# Finding the strain along [110] under uniaxial stress that gives SiO2 (rutile) the right basal-plane lattice thermal conductivity at 300 K

Calculations with PBEsol in VASP are used to track down the strain along [110] under uniaxial stress at which the basal-plane lattice thermal conductivity at 300 K of SiO2 (rutile) comes to 80.88 W/(m K), allowing a margin of 2.00 W/(m K). Runs are available at -2, -1, 0, +1 and +2 % and at no other settings.

Starting at 0 %, the calculation returns 66.50 W/(m K). That is too low, but a single run does not reveal which way to go, so a second run follows at +2 %. It gives 49.90 W/(m K). On a linear estimate, the target lies at about -1.7 %. The nearest setting that can be used is -2 %, and it gives 80.03 W/(m K). This result is close enough to the target of 80.88 W/(m K), and the search stops.